## Which of the crystals of space group I-4m2 that contain sulfur has the wanted formation energy?

I have 9 crystals of space group I-4m2 that contain sulfur to choose from and want one with a formation energy of -1.05 eV/atom, within 0.04 eV/atom. The formation energy is calculated with r2SCAN in the unnamed code, candidate by candidate.

The following table lists the mean nearest-neighbour distance for every candidate, as known from earlier calculations.

| candidate | mean nearest-neighbour distance (Å) |
|---|---|
| HfTiSi2S8 | 2.1937 |
| Cd2HgSe2S | 2.6093 |
| Zn3Hg2SeS4 | 2.4224 |
| Zn5TeS4 | 2.3773 |
| MgHg4S5 | 2.5324 |
| Mg2Zn3SeS4 | 2.3879 |
| GeSb2S4 | 2.7014 |
| Cd2PbSe2S | 2.6641 |
| GeAs2Te2S2 | 2.6864 |

Earlier results for crystals of space group I-4m2 that contain sulfur show that those with a larger mean nearest-neighbour distance mostly have a higher formation energy. I use this to guide my choice. First I calculate Zn3Hg2SeS4, which gives -0.66 eV/atom. The result lies above the target. Next I take HfTiSi2S8, with a smaller mean nearest-neighbour distance of 2.1937 Å, and obtain -1.05 eV/atom. With this crystal I have found the one with -1.05 eV/atom, after two runs in all.